**Target density for GeSb2Te2Se2 (R-3m): a scan over pressure**

We seek the pressure for which the density of GeSb2Te2Se2 (R-3m) equals 6.44 g/cm³ within 0.01 g/cm³. The calculations are done with PBEsol using CP2K 2026.2. Calculations could be carried out at 0, 0.5, 1 and 2 GPa and at no other settings.

Run one is at 0 GPa, with a result of 6.42 g/cm³.

The value obtained so far is too low. Since pressure raises the density, the search moves to 0.5 GPa. This run gives 6.48 g/cm³.

The search ends without a match. The target of 6.44 g/cm³ lies between the results for 0 GPa and 0.5 GPa. Neither result is within the tolerance. The best available setting is 0 GPa, which gives 6.42 g/cm³. Linear interpolation places the target near 0.17 GPa.